Adjusting the strain along [1-100] under uniaxial stress to reach a set band gap in W4Se7S (P3m1)

Using PBE+D3(BJ) in GPAW, we determined the strain along [1-100] under uniaxial stress required for the band gap of W4Se7S (P3m1) to equal 0.71 eV within 0.01 eV. Runs are available at 0, +1.2, +2.4 and +3.6 % and at no other settings.

At 0 %, the initial run gave a value of 0.73 eV. An extreme setting was used for the first run, and its value exceeded the target. The remaining candidates therefore all lay to one side of it. Moving to +2.4 % gave 0.69 eV. The last two results, joined by a straight line, point to about +1.2 %. A calculation at the nearest available setting, +1.2 %, gave 0.71 eV. With this value inside the tolerance, the search was concluded.